### The biaxial strain in the (001) plane at which NaZnSb (P4/nmm) attains a given in-plane stress

Calculations with PBEsol in Quantum ESPRESSO 7.5 serve to find the biaxial strain in the (001) plane at which the in-plane stress of NaZnSb (P4/nmm) equals -1.882 GPa within 0.200 GPa. Calculations are available only at -2, -1, +1 and +2 %.

Starting at +2 %, the result is 1.334 GPa. Since more stretching needs more tensile stress and the present value is too high, +1 % is the natural next setting. It yields 0.596 GPa.

A linear estimate from the last two runs puts the target near -2.4 %. The closest setting available is -2 %, which gives -1.826 GPa. With this value inside the tolerance, no further runs are needed.